Using VASP at the PBEsol level, we calculate the minimum direct gap of 12 crystals of space group I4/mcm one at a time until a value of 3.6 eV, within 0.3 eV, is found.

Known values of the mean atomic mass for all candidates are summarised as follows.

| candidate | mean atomic mass (u) |
|---|---|
| KHF2 | 19.53 |
| KHCl2 | 27.75 |
| NaHF2 | 15.50 |
| KAgF4 | 37.16 |
| TiZnO3 | 32.25 |
| LiHF2 | 11.49 |
| CdTiO3 | 41.65 |
| GaTlS2 | 84.56 |
| K3ZnH5 | 20.86 |
| RbPb2I5 | 141.80 |
| MgMnO3 | 25.45 |
| BaTe2 | 130.84 |

Earlier results for crystals of space group I4/mcm indicate that those with a higher mean atomic mass mostly have a smaller minimum direct gap, and this trend guides the choice of candidates.

The initial calculation, for KAgF4, returns a minimum direct gap of 1.9 eV. As this falls short of the target, a crystal with a lower mean atomic mass is chosen next: LiHF2, with 11.49 u, which gives 8.1 eV. A linear estimate from the last two results suggests that the target corresponds to a mean atomic mass near 30.12 u. The nearest remaining candidate is TiZnO3, with 32.25 u, which yields 1.5 eV. The last two results, joined by a straight line, point to a mean atomic mass of about 25.64 u. Among the candidates left, MgMnO3 is nearest, with 25.45 u, and gives 0.4 eV. For MgMnO3, the value departed from the target rather than approaching it, which shows that the mean atomic mass is not the sole factor. Further candidates are considered. With the value too low, a lower mean atomic mass is sought, and KHF2 (19.53 u) is selected. It returns 7.1 eV. Since the result lies above the target, the next candidate should have a higher mean atomic mass. The choice is K3ZnH5 (20.86 u), giving 3.6 eV. This crystal thus satisfies the target, and the search ends after six runs in total.